Screening crystals that contain germanium for one particular minimum direct gap

Which of 11 crystals that contain germanium has a minimum direct gap of 3.59 eV, within 0.10 eV? The minimum direct gap is calculated with PBEsol0 in VASP, one candidate at a time. A separate method, PBE, was used to relax the structures first.

The mean atomic mass of each candidate is known in advance, as the table shows:

```
candidate  structure  mean atomic mass (u)
SiGeO4            P2                 27.45
Zr2GeO6           C2                 39.01
GeSn2N4           Pm                 52.30
HfGeSn2O8       P2/m                 51.38
ZrGeO4          Cmmm                 37.98
Li8TiGeO8       Amm2                 16.89
Ti2GeO6           C2                 29.37
Si2GeO6           C2                 24.98
Mg2TiGeO6         R3                 26.51
HfTi2GeO8       P2/m                 39.57
TiGeO4          Cmmm                 30.75
```

For crystals that contain germanium, the mean atomic mass and the minimum direct gap tend to move in opposite directions. Earlier results show that a higher mean atomic mass mostly means a smaller minimum direct gap. The search follows that hint.

We start with Ti2GeO6. The calculation gives 6.12 eV. The result is too high. The next pick is HfTi2GeO8, with a higher mean atomic mass of 39.57 u. It returns 3.98 eV. That is too high, so the next candidate should have a higher mean atomic mass. The choice is HfGeSn2O8, whose mean atomic mass is 51.38 u. It gives 3.61 eV. The result falls within the tolerance. This is the crystal the search set out to find.